For Si4GeSn3 (P2), a density of 4.512 g/cm³ is wanted, within 0.008 g/cm³. The biaxial strain in the (001) plane that gives it is found from r2SCAN calculations in the unnamed code. No settings other than -3, -2, -1 and 0 % can be used for the runs.

First, −3 % is tried. It gives 4.564 g/cm³.

The present value is too high. The side to search is set by a known relation: stretching a crystal usually lowers its density. Accordingly −1 % is used. It yields 4.453 g/cm³.

A straight line through the last two runs reaches the target at about −2.1 %. The nearest available setting is −2 %. It gives 4.508 g/cm³.

The tolerance is met, so no further runs are needed.